Choice of the biaxial strain in the (001) plane for a prescribed volume per atom of GaInSbP (Pmm2)

At which biaxial strain in the (001) plane does GaInSbP (Pmm2) attain a volume per atom of 26.512 Å³ (tolerance 0.040 Å³)? This is addressed with LDA calculations performed in CP2K. Calculations are available only at the following settings: -1, 0, +1 and +2 %.

The search starts at 0 %, giving 26.231 Å³. The result so far is too low. Given that stretching a crystal usually gives it more volume, +2 % is chosen next and yields 26.746 Å³. From a straight line through the last two runs, the target lies at about +1.1 %. The run at +1 %, the closest available setting, gives 26.494 Å³. As this is within tolerance of the target value, no further runs are needed.